For NaCoO2 (R-3m), the aim is a band gap of 1.68 eV, within 0.01 eV, by adjusting the strain along [1-100] under uniaxial stress. Each run is calculated with r2SCAN in VASP. Calculations are available only at 0, +0.8, +1.6 and +2.4 %.

At 0 %, the first run yields 1.72 eV. The value from the first run, made at an extreme setting, exceeds the target. With the search thus confined to one side, +1.6 % follows and gives 1.65 eV. Drawn through the last two runs, a straight line meets the target at about +0.91 %. The next run is at +0.8 %, the nearest setting, and gives 1.69 eV. With this value inside the tolerance, no further runs are needed.

The table below summarizes every run, arranged in the sequence in which it was performed.

```
strain (%)  band gap (eV)
0                    1.72
1.6                  1.65
0.8                  1.69
```